# How the density of LaNiSnH2 (P6_3/mmc) responds to strain along [0001] under uniaxial stress

We seek the strain along [0001] under uniaxial stress for which the density of LaNiSnH2 (P6_3/mmc) equals 6.985 g/cm³ within 0.010 g/cm³. The calculations are done with PBE using the unnamed code. The set of possible settings was limited to -3, -1.5, 0, +1.5 and +3 %.

We begin at 0 %. The result is 7.080 g/cm³.
The result so far is too high. It is known that stretching a crystal usually lowers its density. The next run therefore uses +3 %. It gives 6.960 g/cm³.
The results at 0 % and +3 % bracket the target. So +1.5 %, which lies in between, is tried next. The result is 7.019 g/cm³.
The search ends without a match. The target of 6.985 g/cm³ lies between the results for +1.5 % and +3 %. Neither result is within the tolerance. The best available setting is +3 %, which gives 6.960 g/cm³. Linear interpolation places the target near +2.4 %.